## Crystals of space group Cmc2_1: looking for a given minimum optical phonon frequency

This search goes through 11 crystals of space group Cmc2_1 to find one with a minimum optical phonon frequency of 140 cm⁻¹ within 4 cm⁻¹. Candidates are calculated one by one using MACE-MPA-0 in MACE 0.3.16. Here are the volumes per atom of the candidates, all from earlier calculations.

| candidate | volume per atom (Å³) |
|---|---|
| Si3N2O3 | 9.412 |
| RuMo2N3 | 9.819 |
| Ba2PbAs2 | 35.132 |
| Al3As2P | 22.601 |
| Ba2CaAs2 | 36.733 |
| VMo2N3 | 9.650 |
| Ca2YInSe5 | 26.614 |
| Ti2N2O | 16.856 |
| WP2 | 14.601 |
| Al3PN2 | 13.347 |
| MoAsP | 15.550 |

Within crystals of space group Cmc2_1, earlier results link the two properties. Crystals with a larger volume per atom mostly have a lower minimum optical phonon frequency, and we pick the next candidate with this in mind. Our first candidate, Al3As2P, gives a minimum optical phonon frequency of 89 cm⁻¹. We are below the target. The next crystal, VMo2N3, has a smaller volume per atom (9.650 Å³) and gives 107 cm⁻¹. Too low. We pick Si3N2O3, whose volume per atom is smaller at 9.412 Å³, and obtain 141 cm⁻¹. We found it: Si3N2O3 comes out at 141 cm⁻¹, within tolerance, after three runs.